The runs below search for the pressure that gives ZnTe (zinc blende) a density of 5.9 g/cm³, allowing 0.1 g/cm³ either way. They were done with PBE in VASP 6.6.1. The settings covered by the runs are 0, 1, 2 and 4 GPa. No other settings can be checked with this data.

The first run, at 0 GPa, gives 5.4 g/cm³. Because pressure raises the density, a value that is too low tells us which side to search next. The next setting is 1 GPa, with a result of 5.5 g/cm³. A linear estimate from the last two runs gives about 5.0 GPa. The next run is therefore at 4 GPa, the nearest available setting, and the result is 5.9 g/cm³. The result is within the tolerance, so the search stops here.

The runs described above are summarised in the table below, in the order in which they were performed.

| pressure (GPa) | density (g/cm³) |
|---|---|
| 0 | 5.4 |
| 1 | 5.5 |
| 4 | 5.9 |